This search goes through 12 crystals that contain bromine until one reaches a band gap of 3.0 eV within 0.1 eV. Calculations use revTPSS in VASP 6.6.1, one candidate at a time. The mean nearest-neighbour distance of each candidate is known from earlier calculations:

```json
[
  {"candidate": "CuBr (zinc blende)", "mean nearest-neighbour distance (Å)": 2.46},
  {"candidate": "Ti4P2IBr (P-6m2)", "mean nearest-neighbour distance (Å)": 2.55},
  {"candidate": "Cs3SbBr6 (Fm-3m)", "mean nearest-neighbour distance (Å)": 3.18},
  {"candidate": "Ca2PBr (P-6m2)", "mean nearest-neighbour distance (Å)": 2.88},
  {"candidate": "Cs2AgBiBr6 (Fm-3m)", "mean nearest-neighbour distance (Å)": 3.06},
  {"candidate": "RbBr (rock salt)", "mean nearest-neighbour distance (Å)": 3.50},
  {"candidate": "K3SbBr6 (Fm-3m)", "mean nearest-neighbour distance (Å)": 3.10},
  {"candidate": "CaBr2 (fluorite)", "mean nearest-neighbour distance (Å)": 3.10},
  {"candidate": "Tl3SbBr6 (Fm-3m)", "mean nearest-neighbour distance (Å)": 3.09},
  {"candidate": "Cs2Rb2Br2O (I4/mmm)", "mean nearest-neighbour distance (Å)": 2.98},
  {"candidate": "Cs2AgAsBr6 (Fm-3m)", "mean nearest-neighbour distance (Å)": 2.93},
  {"candidate": "Cs2Tl2Br3Cl3 (Fmm2)", "mean nearest-neighbour distance (Å)": 2.97}
]
```

In earlier results for crystals that contain bromine, the band gap is mostly larger where the mean nearest-neighbour distance is larger. The search relies on this within these crystals. The first candidate is RbBr, with a band gap of 4.7 eV. Above the target, so the search turns to a smaller mean nearest-neighbour distance. Cs3SbBr6, at 3.18 Å, yields 3.0 eV. With this result, the sought crystal is found and the search is complete.